## Finding the share of Sc replaced by In at which CuScO2 (R-3m) reaches a chosen volume per atom

The question is at which share of Sc replaced by In the volume per atom of CuScO2 (R-3m) reaches 13.09 Å³, to within 0.05 Å³. We answer it by calculation with r2SCAN in the unnamed plane-wave code. It is worth stating the constraint explicitly: the only settings available for runs are 0, 33.3, 66.7 and 100 %.

The first calculation is done at 0 %. It gives 12.71 Å³. The first run used a setting at one end of the available range, and its value came out too low. Only settings on one side remain, so the next run uses 66.7 %. It gives 13.39 Å³. If we draw a straight line through the last two points, it meets the target near 37 %. We take 33.3 %, the closest setting we have, and obtain 13.06 Å³. With this the target of 13.09 Å³ is reached within the tolerance, and the search ends after three runs.